To find the pressure at which the change in volume per atom of AlAs (zinc blende) is -2.77 %, within 0.10 %, I ran a series of calculations with rVV10 in Quantum ESPRESSO. Runs are possible only at 0.5, 1, 1.5 and 2 GPa, so that is the set of settings to choose from.

My starting point was 1 GPa, and the result there was -1.46 %. Since the result was too high and one point alone gives no direction, I added a run at 2 GPa, which came out at -2.82 %. Since this lies within the tolerance, the search was complete after two runs. Interpolating between the runs, exactly -2.77 % would be reached at about 1.963 GPa.